Calculations with PET-MAD-S 1.6+D3(BJ) in UPET were used to find the share of Ga replaced by Al giving GaInN2 (Cm) a lattice parameter c of 7.95 Å, within 0.01 Å. The set of settings was fixed in advance at 0, 33.3, 66.7 and 100 %, so runs could be made at these values only.

The first run, at 0 %, gave 7.99 Å. With the first run already at the end of the available settings and its result too high, only one side was left to search. The run at 33.3 % followed and gave 7.97 Å. A linear estimate from the last two runs put the target at about 67 %. The run was made at 66.7 %, the nearest available, and gave 7.91 Å. Neither 33.3 % nor 66.7 %, adjacent among the available settings, gave a result within the tolerance, although 7.95 Å lay between their results. Interpolating linearly between the two suggested about 44 %. The better result came from 33.3 %, with 7.97 Å.